I looked for the strain along [0001] under uniaxial stress at which the transverse strain of ScGaO3 (P6_3/mmc) comes to 0.525 %, within 0.070 %, using PBEsol in VASP. The setup allows runs at -2, -1, +1 and +2 % and at no other settings.

The first run, at -1 %, gives 0.325 %.

The value so far is too low. Since a crystal that is stretched in one direction usually shrinks across it, the next run was -2 %, which gave 0.666 %.

There is no setting that meets 0.525 % within the tolerance. The results for the neighbouring settings -2 % and -1 % lie on either side of it, and neither is close enough. -2 % is the closer one, at 0.666 %. Joining the two results with a straight line gives about -1.6 % for the target.